# The minimum direct gap across crystals of space group Cm and the crystal closest to a target

We search 12 crystals of space group Cm for a minimum direct gap of 0.95 eV, within 0.10 eV, calculating one candidate after another with PW91 in SIESTA.

We already have the mean atomic mass of each candidate, shown below.

| candidate | mean atomic mass (u) |
|---|---|
| SiGe | 50 |
| Ga4As3P | 67 |
| ScIn3O6 | 49 |
| ScAl3O6 | 22 |
| MgCd3Se2S2 | 73 |
| Mg3CdO4 | 31 |
| Ga2InN3 | 49 |
| AlBN2 | 16 |
| MgZn2CdO4 | 41 |
| Zn3CdO4 | 47 |
| Al3GaO6 | 25 |
| ScGa3O6 | 35 |

For crystals of space group Cm, earlier results point to a pattern: when the mean atomic mass is higher, the minimum direct gap is mostly smaller. We choose candidates with that in mind.

We start with Zn3CdO4: 0.45 eV.

Below the target, so a lower mean atomic mass is next: MgZn2CdO4 with 41 u. Result: 0.93 eV.

The search stops with this crystal, since it is the one we were looking for.